# Screening of crystals of the CsCl type for lattice parameter a

Among 10 crystals of the CsCl type, a crystal is sought whose lattice parameter a equals 3.0554 Å, within 0.0400 Å. Each candidate is calculated in turn with BLYP in VASP. Listed below is the mean atomic mass of each candidate, known before the search.

```
candidate,mean atomic mass (u)
CoO,37.47
PbTe,167.40
ZnCu,64.46
AlRu,64.03
TaTe,154.27
ScAl,35.97
InPd,110.62
TiCo,53.40
PbS,119.63
PbSe,143.09
```

Among crystals of the CsCl type, a higher mean atomic mass has mostly gone with a larger lattice parameter a in earlier results. The choice of candidate follows this.

For the first candidate, TiCo, the lattice parameter a comes out as 3.0137 Å.

Too low a result leads to ZnCu, a candidate with a higher mean atomic mass (64.46 u). The calculation gives 3.0238 Å.

Since its value falls within the tolerance, this crystal is the one sought.